# A wanted in-plane stress for Na3LiS4 (P-3m1) by adjusting the biaxial strain in the (0001) plane

At which biaxial strain in the (0001) plane does the in-plane stress of Na3LiS4 (P-3m1) reach −2.30 GPa, within 0.20 GPa? Runs with PET-MAD-S 1.6+D3(BJ) in UPET answer this. Only the settings -2.4, -1.2, +1.2 and +2.4 % are available for calculation, and no values in between can be run.

Starting at +1.2 %, the result is 1.03 GPa. It is known that more stretching needs more tensile stress. Because the current value is too high, the next run used −1.2 % and obtained −1.13 GPa. The last two runs, joined by a straight line, point to about −2.5 %. At −2.4 %, the nearest available setting, the result is −2.37 GPa. This is within the tolerance. The search is complete after three runs.